Tuning the density of TaCo3 (Cu3Au type) through the biaxial strain in the (110) plane

The aim is to find the biaxial strain in the (110) plane that brings the density of TaCo3 (Cu3Au type) to 12.352 g/cm³ within 0.010 g/cm³. We calculate this with CHGNet 0.3.0 in the chgnet package. We compute this quantity only at -1.5, -0.75, 0, +0.75 and +1.5 %.

The search begins at -1.5 %, which yields 12.405 g/cm³.

The value so far is too high. Since stretching a crystal usually lowers its density, the next run uses 0 %, which gives 12.288 g/cm³.

A linear estimate from the last two runs puts the target near -0.82 %, so we run at -0.75 %, the closest available setting, and obtain 12.356 g/cm³.

With this value inside the tolerance around the target of 12.352 g/cm³, the search concludes.